**A hunt through films that contain oxygen for a target ionisation energy**

The search is for one of 14 films that contain oxygen with an ionisation energy of 8.113 eV, give or take 0.200 eV. Each candidate is calculated in turn with PBEsol in CP2K.

The table below collects the mean nearest-neighbour distance of each candidate, taken from earlier calculations.

```
candidate      crystal structure                     film  mean nearest-neighbour distance (Å)
LuScO3(001)                 C2/m                   11.7 Å                                 2.10
GeO2(0001)                P3_221                   11.4 Å                                 1.76
HfGeO4(100)                 Cmmm                    6.5 Å                                 1.89
HfSnO4(100)                 Cmmm                   10.2 Å                                 2.03
Ta2O5(010)                  Cmmm                   13.0 Å                                 1.92
ZrTiO4(001)                 P2_1                    5.1 Å                                 1.88
TaAlO4(001)                 P2/c                    9.8 Å                                 1.87
Sr2TiO4(100)              I4/mmm                    3.9 Å                                 2.05
BaSrSnO4(001)                  –  13 Å, Sr at the surface                                 2.25
CdO(11-20)              wurtzite                    5.5 Å                                 2.14
ZnCdO2(010)               Pmc2_1                   12.0 Å                                 2.01
ZrGeO4(001)               I4_1/a                    5.3 Å                                 1.85
Sr2PdO3(010)                Immm                    4.0 Å                                 2.14
VAlO4(100)                 I-4m2                    7.4 Å                                 1.76
```

Previous results give us a rule of thumb for films that contain oxygen. When their mean nearest-neighbour distance is larger, their ionisation energy is mostly lower, and this guides the choice. The first candidate is TaAlO4(001), with an ionisation energy of 6.809 eV. The result is below the target, so we turn to a crystal with a smaller mean nearest-neighbour distance, namely GeO2(0001) (1.76 Å), which gives 8.281 eV. So this is the crystal we set out to find, and it took two runs to get there.